# Pressure needed for a chosen Fermi velocity in Mo (bcc)

For Mo (bcc), we look for the pressure that brings the Fermi velocity to 8.558 ×10⁵ m/s, to within 0.020 ×10⁵ m/s, using r2SCAN calculations in GPAW 26.7.0. The available settings are limited to 0, 3, 6, 9 and 12 GPa.

First up is 0 GPa, giving 8.243 ×10⁵ m/s. Run one used an extreme setting, and its value was too low. That leaves settings on one side only, and 3 GPa comes next, giving 8.329 ×10⁵ m/s.

The last two runs, joined by a straight line, suggest about 11.0 GPa. At 12 GPa, the nearest setting on offer, the result is 8.571 ×10⁵ m/s. That falls within tolerance, which finishes the search in three runs.